For CrB (Cmcm), what thickness of a film with (001) faces gives a mean nearest-neighbour distance of 1.938 Å within 0.001 Å? Calculations with PBEsol, done in the unnamed code, will tell us. The available settings are 5.8, 8.7, 11.6 and 14.5 Å. Any answer therefore has to be one of these values.

At 8.7 Å, the starting point, the calculation yields 1.933 Å. The value is too low so far. Since one result says nothing about the direction, we try a second setting, 14.5 Å, and obtain 1.941 Å.

With the target between the values found at 8.7 Å and 14.5 Å, 11.6 Å is a sensible next choice, as it lies between them. It yields 1.938 Å. This result meets the target within the tolerance, so we stopped the search at this point.